How the share of Sc replaced by Ga controls the lattice parameter c of Sc2O3 (R-3c)

The task is to find the share of Sc replaced by Ga that brings the lattice parameter c of Sc2O3 (R-3c) to 13.80 Å, within 0.04 Å. Each run is a calculation with MACE-MPA-0 in MACE 0.3.16. Runs are possible at 0, 37.5, 50, 75 and 100 %, and at no other setting.

The first setting is 100 %. It gives 13.57 Å. The value from the first run is too low. That run used the outermost setting, so nothing lies further in that direction. We therefore turn to 75 %, and obtain 13.81 Å. This is within the tolerance. No further run is needed.